For MoSeS (P-3m1) I look for the number of layers at which the band gap comes to 1.65 eV, within 0.05 eV, using PBE+D3(BJ) calculations in GPAW. My calculations are limited to the following settings: 1, 2, 3 and 4 layers.

To start, I take 4 layers and get 0.68 eV. Since the first run sat at the edge of the range and fell short, I can only move in one direction. I take 3 layers and obtain 0.71 eV.

The value moved towards the target without reaching it, so I go further, to 1 layer. It gives 1.66 eV. The result lies within the tolerance of the target, so I am done after three runs.

The next table gathers the runs described so far, listed in the order I ran them.

```
layers  band gap (eV)
4                0.68
3                0.71
1                1.66
```